Screening crystals of space group R-3c for a chosen band gap

Among 12 crystals of space group R-3c, one with a band gap of 6.61 eV, within 0.20 eV, is sought. Candidates are calculated one at a time with HSE06@PBE in GPAW 26.7.0. Relaxation of the structures was done separately, with r2SCAN. For all candidates the mean atomic mass is known beforehand:

| candidate | mean atomic mass (u) |
|---|---|
| AgNO3 | 34.0 |
| MgCO3 | 16.9 |
| CaCO3 | 20.0 |
| SrCO3 | 29.5 |
| InBO3 | 34.7 |
| CdGeO3 | 46.6 |
| Lu2S3 | 89.2 |
| InBr3 | 88.6 |
| Y2O3 | 45.2 |
| LiBiO3 | 52.8 |
| InCl3 | 55.3 |
| CdCS3 | 44.1 |

Earlier results for crystals of space group R-3c show that those with a higher mean atomic mass mostly have lower values of band gap. This guides the choice. First comes Lu2S3, which gives 3.56 eV. That is too low, so a crystal with a lower mean atomic mass comes next: InCl3, with 55.3 u. It gives 3.29 eV. The result for InCl3 moved away from the target, against the rule of thumb, so the mean atomic mass is not all that counts. The search goes on. Since the target is undershot, the next candidate is CaCO3, whose mean atomic mass is lower at 20.0 u, and it returns 7.22 eV. The last two results, joined by a straight line, suggest a mean atomic mass of about 25.5 u. Among the rest, SrCO3 (29.5 u) is nearest. It gives 6.58 eV. This is the crystal that was looked for, and the search ends.